How the pressure can be chosen to give Sr3ZrHfTiO9 (Amm2) a required band gap

Our question concerns Sr3ZrHfTiO9 (Amm2): for which pressure is its band gap equal to 2.58 eV, within a tolerance of 0.01 eV? We answer it by calculation, using VASP with LDA. It should be kept in mind that runs are possible at 0, 3, 6 and 12 GPa and at no other settings.

A first calculation is made at 6 GPa. The result is 2.61 eV. This is too high. Since a single run does not tell us in which direction to go, we make a second run at 12 GPa, which gives 2.65 eV. The change went the wrong way. A run on the other side, at 3 GPa, yields 2.58 eV. Since this value is close enough to the target of 2.58 eV, the search is complete. It took three runs.